The question is which of 12 crystals of three elements has a minimum direct gap of 5.716 eV, within 0.200 eV. The minimum direct gap is calculated with r2SCAN+D4 in VASP 6.6.1, for one candidate at a time. Before these calculations, the structures were relaxed with HSE06. The table lists each candidate with its mean atomic mass, which is already known.

```
candidate,structure,mean atomic mass (u)
BaZnO2,R-3m,58.68
SrCaF4,P4/mmm,33.95
LaLuSe3,Pnma,110.16
BaBiO3,R-3,78.86
Si2N2O,Cmc2_1,20.04
LaLuS3,Pnma,82.01
GaAlSb2,I-42d,85.06
LaLuO3,Pnma,72.38
SrZnO2,R-3m,46.25
AlAgSe2,I-42d,73.20
Ba2SrS3,Immm,76.41
CaZnO2,R-3m,34.36
```

Among crystals of three elements, the mean atomic mass and the minimum direct gap mostly move in opposite directions. So a higher mean atomic mass points to a smaller minimum direct gap. This guides the next choice. First, LaLuO3 is calculated. The result is 4.807 eV. Since this is too low, BaZnO2 is chosen next. Its mean atomic mass, 58.68 u, is lower. It gives 3.471 eV. Against the rule of thumb, BaZnO2 moved the result away from the target. So the mean atomic mass is only a rough guide. The search goes on. To bring the value up, the next crystal needed a lower mean atomic mass. I took Si2N2O, with 20.04 u, and the result was 5.601 eV. This crystal is the one sought. The search took three runs.